Sought is the biaxial strain in the (100) plane at which CuAg2Sn (P2_1/m) has a mean nearest-neighbour distance of 2.703 Å, within 0.001 Å. Calculations with LDA in CP2K are used. The settings available for runs are limited to 0, +1.5, +3 and +4.5 %.

A first run is made at 0 %, giving 2.717 Å. The opening run at the outermost setting gave too high a value. The search was accordingly continued on the only side left, with +1.5 %, for which 2.715 Å was obtained. Not far enough yet. The next run is made further on, at +4.5 %, and gives 2.688 Å. The linear estimate based on the last two runs is +2.8 %. Taking the nearest available setting, +3 %, yields 2.703 Å. With this, 2.703 Å is matched within the tolerance after four runs, and the search is closed.